The task: find the biaxial strain in the (0001) plane that gives K5CuSb2 (R-3m) a band gap of 2.308 eV, within 0.020 eV. We calculate with PBEsol0 in VASP. Before these calculations we relax all structures with PBEsol. We can run the calculation only at -2.4, -1.2, 0, +1.2 and +2.4 %.

The search starts at 0 %, with a result of 2.137 eV.

Too low. To find the direction we need a second point. At -2.4 % the result is 2.313 eV. This meets the target of 2.308 eV. The search ends.